The share of Na replaced by Li needed for a set Young's modulus of NaBr (rock salt)

Which share of Na replaced by Li brings the Young's modulus of NaBr (rock salt) to 41.97 GPa within 0.80 GPa? PET-OMAD-S runs in UPET decide it. Runs are possible only at 0, 25, 75 and 100 %.

Run 1, at 0 %, gives 30.83 GPa.

Too low at the first run, which used the outermost setting. The next run therefore uses 25 % and gives 33.26 GPa.

Right direction, not far enough. Next 75 %: 42.24 GPa.

That meets the target of 41.97 GPa within tolerance after three runs. Search complete.

Interpolated between the runs, the setting for exactly 41.97 GPa is about 73.5 %.